# Finding the pressure that gives Hf4Mo2BN (P-3m1) the wanted lattice parameter c

The target is a lattice parameter c of 14.326 Å for Hf4Mo2BN (P-3m1), within 0.020 Å, and the setting to be found is the pressure. All runs use PBE in VASP. Calculations can be run only at the following settings: 0, 4, 8 and 16 GPa.

The search begins at 4 GPa. The result is 14.430 Å.

The value so far is too high. Since pressure usually shortens the lattice parameters, the next run moves to 8 GPa, which gives 14.335 Å.

This is within the tolerance, so the search ends here after two runs.